To find the share of Sn replaced by Al that gives SnSe (Pnma) a lattice parameter b of 3.9611 Å (within 0.0100 Å), I ran VASP with rev-vdW-DF2 at several settings. Keep in mind that the settings are limited to 0, 6.25, 12.5 and 25 %.

The first run, at 0 %, gave 4.2083 Å. The first run used a setting at one end of the range, and its value was too high. So only settings on one side are left. Next I tried 6.25 %. It gives 4.1884 Å. Still short of the target, though the direction was right. I tried 12.5 % next. The result was 4.1686 Å. The step helped but fell short. So I went further, to 25 %. That gave 3.9586 Å. This lies within the tolerance of the target. The search took four runs. Between the runs, an interpolation puts exactly 3.9611 Å near 24.85 %.